Among 10 crystals that contain arsenic, the search looks for a minimum direct gap of 0.624 eV, allowing 0.060 eV. Each candidate is calculated separately with PBEsol in the unnamed plane-wave code. Previous calculations provide the following formation energy for the candidates.

```json
[
  {"candidate": "Al2Ga3InAs6 (P31m)", "formation energy (eV/atom)": -0.322},
  {"candidate": "Ga7As6P (R3)", "formation energy (eV/atom)": -0.328},
  {"candidate": "Ga5As4P (Imm2)", "formation energy (eV/atom)": -0.331},
  {"candidate": "AlIn4As3P2 (I-4m2)", "formation energy (eV/atom)": -0.240},
  {"candidate": "GaIn3As2P2 (P-4m2)", "formation energy (eV/atom)": -0.220},
  {"candidate": "Ba2CaAs2 (Cmc2_1)", "formation energy (eV/atom)": -1.145},
  {"candidate": "In3AsP2 (I-4m2)", "formation energy (eV/atom)": -0.198},
  {"candidate": "Al2In2AsP3 (Amm2)", "formation energy (eV/atom)": -0.358},
  {"candidate": "Al7As5P2 (R3m)", "formation energy (eV/atom)": -0.472},
  {"candidate": "KAsO2 (R-3m)", "formation energy (eV/atom)": -1.098}
]
```

Previous results on crystals that contain arsenic indicate that the minimum direct gap is mostly smaller when the formation energy is higher. This trend directs the search.

For Al2In2AsP3, the first candidate, the minimum direct gap is 1.341 eV. Too high. A crystal with a higher formation energy is chosen, GaIn3As2P2 (-0.220 eV/atom), and gives 0.171 eV. Fitting a straight line to the last two points places the target near a formation energy of -0.273 eV/atom. AlIn4As3P2, with -0.240 eV/atom, is nearest among those left and yields 0.370 eV. The result falls short of the target. Next comes Ga5As4P, whose formation energy is lower at -0.331 eV/atom. Result: 0.657 eV. The crystal meets the criterion, so no further candidate is needed. Total: four runs.